**Which biaxial strain in the (11-20) plane gives SiO2 (P6_222) the wanted volume per atom**

Tersoff calculations in LAMMPS are used to find at which biaxial strain in the (11-20) plane the volume per atom of SiO2 (P6_222) equals 14.276 Å³, within 0.010 Å³. The accessible settings are limited to -0.8, 0, +0.8 and +1.6 %, and no intermediate values can be run.

A first run at -0.8 % yields 14.189 Å³. So far the result is too low, and stretching a crystal usually gives it more volume. This points to +0.8 % as the next setting, which yields 14.375 Å³. Drawing a straight line through the last two results points to about -0.05 %. At 0 %, the nearest setting available, the result is 14.283 Å³. Here the result falls within the tolerance, which concludes the search.